**Finding, among crystals of four elements, a crystal that meets a required formation energy**

This section follows a search among 10 crystals of four elements for a formation energy of -3.285 eV/atom, within 0.080 eV/atom, in which the candidates are calculated one at a time with PBE in the unnamed plane-wave code. For each of the candidates, the volume per atom has been determined in previous calculations. The values are as follows.

| candidate | structure | volume per atom (Å³) |
|---|---|---|
| Ba2RuSnO6 | Fm-3m | 13.9 |
| HgGeSnO | R3m | 25.2 |
| GeSn4Te2S3 | R3m | 27.2 |
| Ti3PtSi3Ge | Pm | 16.1 |
| Zr2HfTiO8 | Amm2 | 11.2 |
| Mg2WGeO6 | R3 | 11.4 |
| AlGaIn5N7 | R3m | 14.7 |
| Ta5NbC2N | P1 | 13.8 |
| Cs2CoNiCl6 | P-3m1 | 28.2 |
| Mg2ZrTiS6 | R3 | 20.4 |

Earlier results for crystals of four elements show that those with a larger volume per atom mostly have a higher formation energy as well, and this guides the choice among the candidates.

Taking Mg2ZrTiS6 as the first candidate, we obtain a formation energy of -1.379 eV/atom. This is too high, so a crystal with a smaller volume per atom comes next: Zr2HfTiO8, whose volume per atom is 11.2 Å³. It gives -3.243 eV/atom. That agrees with -3.285 eV/atom within the tolerance, so this crystal is the one we were looking for.